Using VASP and PBEsol, the basal-plane lattice thermal conductivity at 300 K is calculated for candidates from a set of 13 crystals of space group R-3m, one at a time, until a value within 0.60 W/(m K) of 5.63 W/(m K) is found. For each candidate, the transverse speed of sound from earlier calculations is as follows.

| candidate | transverse speed of sound (km/s) |
|---|---|
| Mg3ZnO4 | 4.8 |
| KYO2 | 3.6 |
| InTlS2 | 1.9 |
| Y2ScGaN4 | 3.8 |
| YTlS2 | 2.2 |
| KYSe2 | 2.4 |
| K4ZnP2 | 2.1 |
| KYS2 | 3.1 |
| CaMgO2 | 5.0 |
| KYTe2 | 2.0 |
| K4ZnAs2 | 1.8 |
| MgSnN2 | 4.4 |
| GaSb | 2.3 |

Among crystals of space group R-3m, a higher transverse speed of sound has mostly gone with a higher basal-plane lattice thermal conductivity at 300 K in earlier results. The next candidate is chosen on this basis.

1. Starting with KYO2, the calculation yields a basal-plane lattice thermal conductivity at 300 K of 10.33 W/(m K).
2. The value is too high. KYSe2, with its lower transverse speed of sound of 2.4 km/s, is calculated next and yields 5.47 W/(m K).

This crystal meets the criterion, which concludes the search.